Among 12 films with (11-20) faces, we seek one with an ionisation energy of 6.04 eV ± 0.10 eV, computing candidates in turn with HSE06@PBE using GPAW 26.7.0. Geometries come from an earlier relaxation with PBEsol. The band gap of each candidate is known from earlier calculations, as listed below.

```
candidate	crystal structure	film	band gap (eV)
AlInAsP(11-20)	R3m	8.2 Å	1.93
MgCdSeS(11-20)	R3m	8.3 Å	3.02
ZrSiC2(11-20)	P6_3mc	6.7 Å	1.64
GeSnTeSe(11-20)	R3m	4.2 Å	1.23
NaSnN(11-20)	P6_3mc	6.6 Å	1.37
GaAs(11-20)	wurtzite	6.0 Å	1.43
Cd2TeSe(11-20)	R3m	4.5 Å	2.67
KMgAs(11-20)	P6_3mc	6.7 Å	1.35
Li2NbBiO6(11-20)	R-3	7.8 Å	2.55
Ag2BrCl(11-20)	R-3m	5.9 Å	2.10
BN(11-20)	wurtzite	8.9 Å	5.30
Na4HgP2(11-20)	R-3m	9.9 Å	1.46
```

Guided by earlier results, in which films with (11-20) faces with a larger band gap mostly show a higher ionisation energy, the search proceeds accordingly.

First, NaSnN(11-20) is calculated: 3.89 eV. The value is too low. MgCdSeS(11-20), with a larger band gap (3.02 eV), gives 6.67 eV. From a straight line through the last two points, the target lies at a band gap near 2.65 eV. We calculate Cd2TeSe(11-20) (2.67 eV) and obtain 5.99 eV. The search stops here: this is the crystal sought.